**Finding the share of Ge replaced by Si that gives GeSn (R3m) a chosen volume per atom**

The task is to find the share of Ge replaced by Si at which GeSn (R3m) has a volume per atom of 30.33 Å³. A result within 0.10 Å³ counts. We use PET-OMat-S in UPET 0.3.1. The answer must come from the settings we can actually run. Those are 0, 40, 60, 80 and 100 %, and only those.

We start at 100 %. The result is 27.72 Å³. We started at the extreme setting. The value was too low. So we can only move in one direction, and 60 % comes next. It gives 28.79 Å³. Fit a straight line to the last two points. The target falls at roughly 2 %. So we run at 0 %, the nearest setting. We get 30.31 Å³. That meets the tolerance. No further runs are needed.